Setting the product of resistivity and mean free path of In (I4/mmm) by variation of strain along [110] under uniaxial stress

The question addressed was at what strain along [110] under uniaxial stress the product of resistivity and mean free path of In (I4/mmm) would be 7.41 ×10⁻¹⁶ Ω m², with a tolerance of 0.01 ×10⁻¹⁶ Ω m². It was answered by a series of r2SCAN+SOC calculations in the unnamed plane-wave code. Before these calculations, the structures were relaxed with r2SCAN. Only the settings -0.8, 0, +0.8 and +1.6 % were accessible to the calculations.

A first calculation was carried out at 0 % and gave 7.51 ×10⁻¹⁶ Ω m².

Being too high, the result called for a second run, since one run alone did not indicate the direction. At -0.8 %, the value was 7.42 ×10⁻¹⁶ Ω m². This met the target of 7.41 ×10⁻¹⁶ Ω m² within the tolerance, and no further runs were made.